At what strain along [100] under uniaxial stress does the volume per atom of Si2GeSn2 (Imm2) reach 25.70 Å³, within 0.02 Å³? We answer this with PET-OMAD-S calculations in UPET. Runs are limited to -1.2, 0, +1.2 and +2.4 %, and no intermediate settings are available.

At 0 %, the starting point, the result is 25.83 Å³. So far the value is too high. It is known that stretching a crystal usually gives it more volume. The search therefore moves to −1.2 %, which gives 25.71 Å³. This agrees with the target of 25.70 Å³ within the tolerance, and the search ends after two runs.